The search covers 11 crystals of four elements, looking for an effective hole mass of 2.09 mₑ within 0.07 mₑ, and each candidate is calculated individually with r2SCAN in VASP. Before these calculations, all structures had been relaxed with PBEsol. The candidates and their band gaps, as obtained in earlier calculations, are as follows:

```
candidate           band gap (eV)
Zr2TiSiO8 (C2/m)             1.93
TiMnRhGe (F-43m)             0.43
YScAl2N4 (P4/mmm)            0.89
LaYTa2O8 (P2)                4.43
Ba3ZrTi2O9 (P-3m1)           2.61
Si2GeSnO8 (Pm)               3.03
Sr2SeSO2 (R3m)               0.89
LiSbTeO (R3m)                0.91
Sr3LiAsO6 (R-3c)             3.62
La2YAlO6 (Amm2)              3.33
Zn2HgSe2S (I-4m2)            0.90
```

Among crystals of four elements, earlier results indicate that a larger band gap usually goes with a larger effective hole mass. That trend is used to guide the search.

1. LiSbTeO was calculated first and gives an effective hole mass of 0.27 mₑ.
2. The value falls short, so the next choice is LaYTa2O8, whose band gap of 4.43 eV is larger. Its result is 2.10 mₑ.

This is the one we were after, which ends the search after two runs.